Tuning the volume per atom of HfTaN2 (P-6m2) by pressure

At which pressure does the volume per atom of HfTaN2 (P-6m2) come to 11.074 Å³, within 0.010 Å³? Calculations with SevenNet-0 in SevenNet 0.13.0 answer this. Runs are available only at the following settings: 0, 2, 4, 6 and 8 GPa.

The first calculation is done at 4 GPa and comes out at 11.008 Å³. Going to 2 GPa is the natural next step, because the value is too low and pressure lowers the volume per atom. The run at 2 GPa gives 11.076 Å³. The result lies within the tolerance, and the search is finished. An interpolation between the runs puts the point of exactly 11.074 Å³ at about 2.06 GPa.